The question here is what strain along [100] under uniaxial stress brings the volume per atom of Ba2ZrTiO6 (P4mm) to 13.260 Å³, to within 0.010 Å³. Calculations with LDA in the unnamed plane-wave code answer it. For this check, the available settings are -2, -1, 0, +1 and +2 %, so the answer has to come from one of those.

First run at 0 %: 13.317 Å³. Stretching a crystal usually gives it more volume. Given that the value is too high, -1 % is the sensible next setting, and it gives 13.257 Å³. This one is inside the tolerance, and the search ends with two runs. An interpolation between runs puts exactly 13.260 Å³ at about -0.95 %.